Question: at which share of As replaced by Sb does the lattice parameter c of Ga2AsP (Pm) reach 9.81 Å, within 0.03 Å? We answer it with calculations using PBEsol in the unnamed code. The available settings are 0, 33.3, 66.7 and 100 %. There are no runs at any other setting.

First run, at 66.7 %: 9.86 Å. 0 % next, since the result is too high and a single run shows no direction. It gives 9.60 Å.

Since the target lies between the values at 0 % and 66.7 %, we pick 33.3 % from that range. Result: 9.73 Å. Between 33.3 % and 66.7 % there is no further setting, and the target of 9.81 Å lies between their results. Neither is close enough. The nearest is 66.7 % with 9.86 Å, and a straight line through the two results crosses 9.81 Å at about 54 %.